### Choosing the biaxial strain in the (001) plane for a wanted minimum direct gap of SrF2 (fluorite)

Aim: find the biaxial strain in the (001) plane at which SrF2 (fluorite) has a minimum direct gap of 6.587 eV, within 0.020 eV, using LDA in GPAW 26.7.0. Calculations can be done at -1.5, 0, +1.5 and +3 % and at no other settings.

The search starts at 0 %, which gives 7.013 eV. That is too high, and one run does not show which way to go, so a second run follows at -1.5 %: 7.044 eV. The last step went the wrong way, so the next run is on the other side, at +1.5 %: 6.808 eV. The linear estimate from the last two runs is about +4.3 %, so the next run is at +3 %, the nearest setting: 6.583 eV. This is within tolerance of the target, so the search ends.